## The thickness of a film with (110) faces needed for a chosen band gap in ZnS (zinc blende)

Target: a band gap of 3.52 eV for ZnS (zinc blende), with a tolerance of 0.02 eV. We vary the thickness of a film with (110) faces and calculate each case with HSE06@PBE in GPAW 26.7.0. The crystal structures were relaxed beforehand with r2SCAN, a different method from the one used here. Only 3.9, 7.7, 11.6 and 15.4 Å are possible settings for a run here.

The first run, at 7.7 Å, gives 3.64 eV.
Too high, and with a single point the direction is unclear. A second run at 11.6 Å gives 3.53 eV.
The result matches 3.52 eV within the tolerance, which ends the search after two runs.